This page records a search for the share of Ge replaced by Al that brings the distance to the site's neighbours of GeAs (sheet) to 2.495 Å (tolerance 0.003 Å), using PBEsol as implemented in GPAW 26.7.0. Only the following settings can be computed: 0, 5.56, 8.33 and 16.67 %.

The search begins at 8.33 %, where the result is 2.508 Å. A second run at 16.67 % is needed to find the direction, since the value so far is too high. It returns 2.514 Å. The last step went in the wrong direction, so the next run is made on the other side, at 5.56 %, giving 2.496 Å. The tolerance is satisfied with this run, which concludes the search after three runs.